The goal is a volume per atom of 19.919 Å³ for TaWMo2Se8 (Pmm2), give or take 0.080 Å³. The question is what biaxial strain in the (010) plane gets there. We use GFN1-xTB calculations in tblite 0.8.0 to find out. Runs were possible at a fixed set of settings only. These were -2.4, -1.2, 0, +1.2 and +2.4 %.

At 0 %, the calculation gives 19.073 Å³.

It is known that stretching a crystal usually gives it more volume. With the value too low, the search turns to +2.4 %. The result there is 19.886 Å³.

This is close enough to the target of 19.919 Å³. The search stops after two runs.